At which biaxial strain in the (001) plane does the volume per atom of Al2CdTe4 (I-4) reach 30.0 Å³, within 0.1 Å³? This is determined by calculations with LDA in VASP. No settings other than -3, -1.5, 0, +1.5 and +3 % were considered in the calculations.

The value obtained in the first run, at 0 %, is 30.8 Å³. The next run used −3 %, which gave 30.0 Å³. This setting was chosen on the side indicated by physics, since stretching a crystal usually gives it more volume and the preceding value was too high. The deviation from the target is within the tolerance. The search was therefore closed.